This search covers 10 films that contain zinc. The target is an ionisation energy of 5.5 eV, within 0.1 eV. PBEsol calculations in VASP 6.6.1 are run for one candidate at a time. All calculations start from structures that PBE had already relaxed.

The band gap of each candidate is known from earlier calculations. The values are listed below.

| candidate | crystal structure | film | band gap (eV) |
|---|---|---|---|
| ZnBeO2(110) | I-42d | 9.1 Å | 2.599 |
| ZnS(11-20) | R3m | 7.7 Å | 2.485 |
| Zn3CdO4(10-10) | – | 11 Å, Cd at the surface | 0.387 |
| ZnTe(11-20) | wurtzite | 10.9 Å | 1.787 |
| ZnGeAsP(11-20) | R3m | 8.0 Å | 0.243 |
| Mg3ZnO4(11-20) | R-3m | 7.6 Å | 1.263 |
| ZnSnAsP(11-20) | R3m | 8.3 Å | 0.337 |
| ZnBe3TeSe2S(010) | Cm | 15.2 Å | 1.638 |
| MgZnCdO3(11-20) | P3m1 | 10.1 Å | 1.016 |
| ZnHg4Se5(11-20) | R3m | 8.7 Å | 0.713 |

Within films that contain zinc, the band gaps and ionisation energies from earlier results mostly rise together. A larger band gap thus points to a higher ionisation energy. This guides which candidate is tried next.

First, ZnGeAsP(11-20) is calculated. The result is 5.0 eV.

The value is below the target. The next candidate needs a larger band gap. MgZnCdO3(11-20) has 1.016 eV and gives 5.5 eV.

This is the crystal that was looked for. No further candidates need to be checked.